### The pressure required for a chosen lattice parameter c in HfSnO4 (P-4m2)

In this exercise, the pressure is varied until the lattice parameter c of HfSnO4 (P-4m2) equals 5.1777 Å within 0.0080 Å. The values are calculated with r2SCAN using GPAW. Only the settings 0, 3, 6, 9 and 12 GPa may be used for runs. Intermediate values are not accessible.

Starting at 0 GPa, we obtain 5.3289 Å. Because pressure usually shortens the lattice parameters, a result that is too high tells us on which side of the current setting to look. The next run uses 3 GPa and yields 5.2830 Å. A linear estimate from the last two results places the target near 9.9 GPa. We therefore run at 9 GPa, the nearest setting available, and obtain 5.2072 Å. A straight line through the last two runs reaches the target at about 11.3 GPa. The nearest available setting is 12 GPa, which gives 5.1749 Å. The result therefore meets the target within the tolerance. In total, four runs were needed.